Target minimum optical phonon frequency among crystals of space group P-3m1

The aim is to find, among 12 crystals of space group P-3m1, one with a minimum optical phonon frequency of 37 cm⁻¹ (tolerance 5 cm⁻¹). Candidates are calculated one by one using r2SCAN+D3(BJ) in the unnamed plane-wave code.

The table below lists the mean nearest-neighbour distance of each candidate, taken from earlier calculations.

| candidate | mean nearest-neighbour distance (Å) |
|---|---|
| Y2O3 | 2.2644 |
| AlInCu2O4 | 1.8914 |
| ZrTiS4 | 2.4940 |
| Mg2SiO4 | 1.7625 |
| ZrSnSe4 | 2.6998 |
| Sc2InN3 | 2.2518 |
| SnSeS | 2.6262 |
| GaInCu2O4 | 1.8970 |
| ZrHf2S6 | 2.5478 |
| ZrNb3S8 | 2.4852 |
| ScInCu2O4 | 1.8990 |
| Ca2Al2Se5 | 2.5233 |

The choice was guided by earlier results for crystals of space group P-3m1: where the mean nearest-neighbour distance is larger, the minimum optical phonon frequency is mostly lower. First candidate: ZrHf2S6, 20 cm⁻¹. To bring the value up, a candidate with a smaller mean nearest-neighbour distance is needed. ZrNb3S8, whose mean nearest-neighbour distance is 2.4852 Å, gives 104 cm⁻¹. Taking the last two results as points on a straight line places the target at a mean nearest-neighbour distance near 2.5351 Å. With 2.5233 Å, Ca2Al2Se5 is the nearest remaining candidate. It gives 38 cm⁻¹. The search ends with this crystal, whose result is within the tolerance.